To find which of 8 crystals of space group Pmn2_1 that contain sulfur had a formation energy of -0.812 eV/atom (tolerance 0.020 eV/atom), I calculated the formation energy candidate by candidate using GPAW with PBE+D3(BJ). The volume per atom of each candidate was already known from earlier calculations:

\begin{tabular}{lr}
\hline
candidate & volume per atom (Å³) \\
\hline
W2SeS3 & 18.0 \\
WMoTe2SeS & 21.3 \\
Mo2SeS3 & 17.9 \\
VReTeS3 & 18.2 \\
WMoS4 & 17.6 \\
WMoSe3S & 19.2 \\
BiSbS2Br2 & 26.4 \\
WMoTe3S & 22.5 \\
\hline
\end{tabular}

For crystals of space group Pmn2_1 that contain sulfur, a larger volume per atom had mostly gone with a higher formation energy in earlier results. I chose candidates with that in mind. First I calculated WMoTe2SeS. Its formation energy was -0.473 eV/atom. That was too high, so I took a crystal with a smaller volume per atom next: WMoS4, with a volume per atom of 17.6 Å³. It gave -0.810 eV/atom. Since that was close enough to -0.812 eV/atom, this crystal was the one sought.